Among 13 crystals of three elements, I looked for one with a formation energy of -1.759 eV/atom, within 0.100 eV/atom, calculating the formation energy with PBE+U in VASP 6.6.1 for one candidate at a time. Earlier calculations provide the volume per atom for all of the candidates, which I list here.

| candidate | structure | volume per atom (Å³) |
|---|---|---|
| Na5Mn6O12 | P1 | 11.6 |
| GdW4Si2 | Pnnm | 18.2 |
| Cr2OsO6 | P4_2/mnm | 10.7 |
| LiMn2F6 | P321 | 11.9 |
| Eu2InPt2 | C2/c | 25.0 |
| CoCu3F6 | P2_1/c | 12.7 |
| EuIn4Cu | Cmcm | 24.7 |
| CoPd2F6 | P4_2/mnm | 13.7 |
| Cs5Fe3O6 | I-42d | 24.1 |
| Rb3CoF6 | I4/mmm | 19.3 |
| NdEuSi9 | Pmmn | 19.5 |
| EuTlPd | Pnma | 25.7 |
| EuCo9Ge4 | I4/mcm | 13.3 |

For crystals of three elements, earlier results indicate that the formation energy is mostly higher where the volume per atom is larger. The choice of candidates followed this. For EuCo9Ge4, the first candidate, the result was -0.202 eV/atom. This value is too high. A smaller volume per atom was called for, so I chose Cr2OsO6, at 10.7 Å³, which gave -1.947 eV/atom. From a linear estimate through the last two results, a volume per atom of about 11.0 Å³ would be needed. The nearest candidate left was Na5Mn6O12, at 11.6 Å³, giving -2.012 eV/atom. With Na5Mn6O12 the result moved the wrong way, contrary to expectation from the volume per atom. Other factors evidently play a part, and I carried on with the search. As the value was too low, I moved to CoCu3F6, whose volume per atom of 12.7 Å³ is larger. It gave -1.719 eV/atom. The search can stop here, as this crystal matches the target value, -1.759 eV/atom.